## Finding a match for a specified work function among films that contain aluminium

We searched among 13 films that contain aluminium for one with a work function of 4.29 eV, within 0.03 eV, calculating the work function with PBEsol in GPAW for one candidate at a time.

Earlier calculations provide the mean nearest-neighbour distance for each candidate, and these values are collected in the following table.

| candidate | crystal structure | film | mean nearest-neighbour distance (Å) |
|---|---|---|---|
| Ti2Al3Co(110) | P4mm | 8.2 Å | 2.539 |
| Li2Al10Cd3(100) | – | 7 Å, Li at the surface | 2.807 |
| Al3Ru2(101) | I4/mmm | 12.0 Å | 2.514 |
| Al2CoAg(110) | P4mm | 6.8 Å | 2.465 |
| Al2Cu(101) | I4/mcm | 3.8 Å | 2.469 |
| Al2NiRu(110) | P4/mmm | 10.5 Å | 2.492 |
| LiAl(110) | Fd-3m | 8.9 Å | 2.707 |
| Al4CuRu(11-20) | R-3m | 4.1 Å | 2.440 |
| AlInCu3(001) | – | 8 Å, In at the surface | 2.453 |
| Sc3Al(111) | Cu3Au type | 12.6 Å | 3.029 |
| Li9Al4(001) | P-1 | 5.1 Å | 2.684 |
| AlIn(001) | – | 7 Å, Al at the surface | 2.790 |
| Al6Cu(100) | C2/m | 16.8 Å | 2.691 |

Among films that contain aluminium, earlier results indicate that a larger mean nearest-neighbour distance is mostly accompanied by a smaller work function. This relation was used to select the next candidate.

For the first candidate, AlIn(001), we obtain a work function of 3.81 eV.

As the value lies below the target, the search continued with Li9Al4(001), which has a smaller mean nearest-neighbour distance of 2.684 Å and gives 2.90 eV.

The result for Li9Al4(001) did not follow the expected trend and moved away from the target, a reminder that the mean nearest-neighbour distance is not all that matters. The search went on from there. As the value lies below the target, the search continued with Al4CuRu(11-20), which has a smaller mean nearest-neighbour distance of 2.440 Å and gives 4.40 eV.

A straight line through the last two results puts the target at a mean nearest-neighbour distance of about 2.458 Å. Of the candidates left, AlInCu3(001) comes nearest, with 2.453 Å. It gives 4.29 eV.

Its value matches the target of 4.29 eV within the tolerance, so this is the crystal that was sought.